# A target maximum atomic spin moment among crystals of the Cu3Au type

We search 11 crystals of the Cu3Au type for a maximum atomic spin moment of 2.901 μB, within 0.100 μB, calculating one candidate after another with r2SCAN in the unnamed plane-wave code. For each candidate, the volume per atom is already known from earlier calculations, as listed here.

| candidate | volume per atom (Å³) |
|---|---|
| Co3Pt | 12.2 |
| CoCu3 | 11.6 |
| MnPd3 | 14.9 |
| FeCu3 | 11.8 |
| CrPd3 | 14.7 |
| NdGa3 | 20.3 |
| Fe3Pt | 13.1 |
| MnCo3 | 11.7 |
| VAu3 | 17.1 |
| GdIr3 | 16.6 |
| AlNi3 | 11.0 |

For crystals of the Cu3Au type, earlier results point to a pattern: when the volume per atom is larger, the maximum atomic spin moment is mostly larger as well. We choose candidates with that in mind.

The first calculation, for NdGa3, gives a maximum atomic spin moment of 3.102 μB.

Above the target, so a smaller volume per atom is next: VAu3 with 17.1 Å³. Result: 2.863 μB.

The search stops with this crystal, since it is the one we were looking for.